Selecting from films that contain tin by work function

The task: find one of 13 films that contain tin whose work function is 3.98 eV, within 0.04 eV. We calculate candidates one by one with PBE in GPAW. For each candidate, earlier calculations provide the mean nearest-neighbour distance. We list these values below.

\begin{tabular}{lrrr}
\hline
candidate & crystal structure & film & mean nearest-neighbour distance (Å) \\
\hline
Ca2GeSn(010) & Amm2 & 9.4 Å & 2.922 \\
MnNi2Sn(110) & Heusler & 8.6 Å & 2.542 \\
Sn2SeS(11-20) & R-3m & 6.3 Å & 2.809 \\
CuPtSn2(010) & Pnnm & 14.3 Å & 2.667 \\
ZrSn2(010) & Fddd & 9.7 Å & 2.954 \\
SnSe2(11-20) & P6\_222 & 10.0 Å & 2.552 \\
GaSn(100) & I-4m2 & 8.3 Å & 2.829 \\
Cu2AgSn(010) & P2\_1/m & 4.5 Å & 2.676 \\
SnSb(100) & P4/mmm & 9.3 Å & 2.997 \\
Li3ZnSn(11-20) & R3m & 6.8 Å & 2.721 \\
Ni3Sn4(001) & C2/m & 10.2 Å & 2.567 \\
InSn(010) & C2/m & 8.5 Å & 3.045 \\
LaYAlGe2Sn(100) & – & 10 Å, La at the surface & 2.897 \\
\hline
\end{tabular}

For films that contain tin, earlier results link the two properties: when the mean nearest-neighbour distance is larger, the work function is mostly smaller. We choose candidates with this in mind.

Candidate one is Sn2SeS(11-20). The calculation gives 4.17 eV.

We need a lower value, so we move to a larger mean nearest-neighbour distance. LaYAlGe2Sn(100) has 2.897 Å and gives 2.49 eV.

The linear estimate gives a mean nearest-neighbour distance of about 2.819 Å. Of the crystals left, GaSn(100) lies nearest, at 2.829 Å. We get 3.96 eV.

So this crystal is the one we want. The search ends.